**Search over pressure for a target lattice parameter a of Ti2NbW3N6 (P3m1)**

At which pressure does the lattice parameter a of Ti2NbW3N6 (P3m1) reach 2.8493 Å, within 0.0010 Å? Calculations with r2SCAN in VASP are used to find it. Runs are possible at 0, 2.5, 5, 7.5 and 10 GPa only.

At 0 GPa, the result is 2.8715 Å. The current value is too high. Since pressure usually shortens the lattice parameters, the next run uses 5 GPa, which gives 2.8564 Å. From the last two runs, a linear estimate gives roughly 7.4 GPa. The closest setting that can be used is 7.5 GPa. It yields 2.8492 Å. That meets the target of 2.8493 Å. Search complete.

The following table gives all runs in the order in which they were carried out.

| pressure (GPa) | a (Å) |
|---|---|
| 0 | 2.8715 |
| 5 | 2.8564 |
| 7.5 | 2.8492 |